### Selection of a crystal of prescribed formation energy from crystals of space group C2/c

The target is a formation energy of -2.359 eV/atom ± 0.080 eV/atom. Among 9 crystals of space group C2/c, candidates are calculated one by one using PBEsol (VASP 6.6.1). Earlier calculations give the mean nearest-neighbour distance of each candidate:

```
candidate	mean nearest-neighbour distance (Å)
Ca2In2O5	2.1489
NaTaGeO5	1.8753
NaSbO2	2.0723
KSbO2	2.1547
Si6Sn5	2.5857
LiNbSe3	2.5645
In2Co	2.6455
Na2Ni3P2Cl2	2.3983
RbSbO2	2.1902
```

Earlier results for crystals of space group C2/c show that a larger mean nearest-neighbour distance mostly accompanies a higher formation energy. This trend guides the choice of candidates. Initial candidate: Si6Sn5, with 0.268 eV/atom. The next candidate, NaTaGeO5, has a smaller mean nearest-neighbour distance of 1.8753 Å, chosen because the last result was too high. Its result is -2.374 eV/atom. This crystal meets the criterion. The search ends after two runs.